Using PBEsol in GPAW, runs on BP (zinc blende) are made at several values of shear strain between [110] and [001] until the minimum direct gap comes to 3.078 eV, within 0.020 eV. No settings other than 0, +1.12, +2.25 and +3.38 % could be computed in this series.

At 0 %, the result was 3.381 eV. Because the first run was made at the extreme setting and its result was too high, the search can proceed in one direction only. The run at +1.12 % followed and gave 3.234 eV. A linear estimate from the last two results places the target near +2.3 %. The run at +2.25 %, the closest setting available, gave 3.083 eV. The result agrees with the target of 3.078 eV within the tolerance, so no further runs are needed. The search took three runs.